The aim is to find, among 10 films with (11-20) faces, one with an electron affinity of 3.733 eV, to within 0.040 eV. The electron affinity is calculated with r2SCAN+rVV10 in VASP, one candidate at a time. Before the calculations, the structures were relaxed using PBE.

Below is the band gap of each candidate, taken from earlier calculations.

```
candidate          crystal structure                    film  band gap (eV)
GaInSb2(11-20)                  P3m1                   9.1 Å          1.109
TiSi3C4(11-20)                  P3m1                   7.8 Å          0.993
Ga2SbP(11-20)                      –  8 Å, Sb at the surface          1.479
Zn4TeSe2S(11-20)                P3m1                   4.1 Å          3.191
ZnAlInS4(11-20)                  R3m                   9.9 Å          1.694
Zr2Rh2BiSb(11-20)                R3m                   9.0 Å          0.293
Pb2SeS(11-20)                   R-3m                   8.6 Å          1.522
SnPbSeS(11-20)                   R3m                   4.3 Å          1.617
AlGaAsN(11-20)                   R3m                   5.4 Å          0.514
Ge3Sn(11-20)                     R3m         8.5 Å, H-capped          0.897
```

In films with (11-20) faces, as earlier results show, a smaller electron affinity mostly accompanies a larger band gap. The search uses this as a guide.

1. Candidate one is SnPbSeS(11-20): 3.309 eV.
2. As the value is below the target, Ge3Sn(11-20) is chosen next for its smaller band gap of 0.897 eV. It yields 3.766 eV.

The result is close enough to the target, and the search among crystals stops here.